At which strain along [11-20] under uniaxial stress does the minimum direct gap of Al2SbAs (R3m) reach 1.65 eV? We allow a tolerance of 0.01 eV and find the answer with PBE0 calculations in VASP. The atomic positions and cell shapes come from an earlier relaxation with PBE. It helps to know from the start that runs are possible only at 0, +1, +2 and +3 % and at no setting in between.

The first run, at 0 %, gives 1.74 eV.

A value that is too high at an extreme setting narrows the search a good deal: only the settings on one side are left. Following this, we move on to +1 %. The calculation gives 1.66 eV.

We have reached 1.65 eV within the tolerance, and the search ends here.